This section searches 10 crystals of space group P4/mmm for a formation energy of -0.6340 eV/atom, with a tolerance of 0.1000 eV/atom. The calculations use PBE in SIESTA and proceed candidate by candidate.

The table below lists the mean atomic masses of the candidates, which are already known.

```
candidate,mean atomic mass (u)
WMoSi4,65
HfSn2Pb3O9,79
Ti4CN3,31
Sr2CuCBr,66
SrCuO2,46
ScNbPb2O6,65
TiCuRu2,78
CdSnO2,66
BaZrAl2O6,38
Y2TiAlO6,35
```

Earlier work on crystals of space group P4/mmm shows a common tendency. Those with the higher mean atomic mass mostly also have the higher formation energy. The next candidate is chosen with this in mind.

1. The search starts with Y2TiAlO6. The result is -3.1393 eV/atom.
2. This is too low, so a crystal with a higher mean atomic mass comes next. It is TiCuRu2, with a mean atomic mass of 78 u, and it gives -0.1732 eV/atom.
3. The next candidate, Sr2CuCBr, has a lower mean atomic mass of 66 u, since the last result was too high. It gives -0.5927 eV/atom.

This meets the target of -0.6340 eV/atom within the tolerance. The crystal sought has been found after three runs.